Problem: at which biaxial strain in the (0001) plane does the in-plane stress of Zn3HgS4 (P3m1) reach -1.823 GPa, to within 0.200 GPa? We answer this with PET-OMat-S calculations in UPET 0.3.1. Keep in mind that calculations are available only at -1.5, -0.75, +0.75 and +1.5 %, so the answer has to be one of these settings.

Starting at +1.5 %, we find 1.643 GPa. So far the result is too high. Recall that more stretching needs more tensile stress. Following that, we try +0.75 % next and obtain 0.820 GPa. From the last two runs, a linear estimate gives roughly -1.66 %. The closest available choice is -1.5 %, where we find -1.841 GPa. That is within the tolerance, which ends the search after three runs.